**Picking a crystal from crystals that contain magnesium by its band gap**

In this example we had 14 crystals that contain magnesium and wanted to find one with a band gap of 1.7 eV, within 0.2 eV. We calculated the band gap with r2SCAN in VASP, one candidate at a time. All structures had been relaxed with PBEsol before we ran the calculations described here.

To guide the search, we used the mean atomic mass, which was already known for all candidates. The table below gives it.

| candidate | structure | mean atomic mass (u) |
|---|---|---|
| MgAlGaO4 | Imma | 26.4 |
| MgMnTe2 | P-4m2 | 83.6 |
| Mg5Cd3S8 | P222 | 44.7 |
| Mg2CdCuO4 | Pm | 36.1 |
| Mg2CdO3 | C2/m | 34.8 |
| MgCd2 | C2/m | 83.0 |
| Na2Mg2SbAs | Pmma | 48.5 |
| Mg2Sn3O5 | R3m | 48.5 |
| MgSO4 | Cmcm | 20.1 |
| Mg3ZnO4 | Cmmm | 25.3 |
| MgZn3O4 | Pmm2 | 35.6 |
| Li4MgPbO4 | C2/m | 32.3 |
| Mg3Te2S | P3m1 | 60.0 |
| MgCu7O8 | Pm | 37.3 |

Among crystals that contain magnesium, a higher mean atomic mass had mostly gone together with a smaller band gap in earlier results. This pattern helped us decide which candidate to try.

Our first calculation was for MgAlGaO4, which gave 4.7 eV.

We were above the target. Following the rule of thumb, we tried Na2Mg2SbAs, whose mean atomic mass of 48.5 u is higher. The result was 1.6 eV.

That was close enough, and we had found the crystal we were after.